Search over 11 crystals that contain magnesium for a minimum direct gap of 3.211 eV, within 0.100 eV. One LDA calculation per candidate, run in FLEUR. The calculations used structures previously relaxed with PBE.

The mean atomic mass is already known for every candidate:

```
candidate	structure	mean atomic mass (u)
Mg3GeO4	Cmmm	26.2
Mg3HgS4	P3m1	50.2
Mg3ZnO4	Pm-3m	25.3
Mg3ZnO4	Cmmm	25.3
MgZnO2	P-4m2	30.4
MgO	wurtzite	20.2
MgF2	rutile	20.8
KLaMgTeO6	F-43m	42.6
MgCd2TeSe2	P3m1	89.1
Mg5ZnO6	C2/m	23.6
MgO	Pm-3n	20.2
```

In earlier results for crystals that contain magnesium, mean atomic mass and minimum direct gap mostly move in opposite directions: a higher mean atomic mass goes with a smaller minimum direct gap. The next candidate is chosen on that basis. The search starts at KLaMgTeO6, which gives a minimum direct gap of 2.116 eV. Too low, so a crystal with a lower mean atomic mass is next: MgZnO2 (mean atomic mass 30.4 u). It gives 1.824 eV. MgZnO2 does not follow the trend in mean atomic mass and moves away from the target. Proceeding with the remaining candidates. To bring the value up, MgO (wurtzite) is chosen for its lower mean atomic mass (20.2 u). Result: 3.301 eV. The result is close enough to 3.211 eV, and the search ends with this crystal.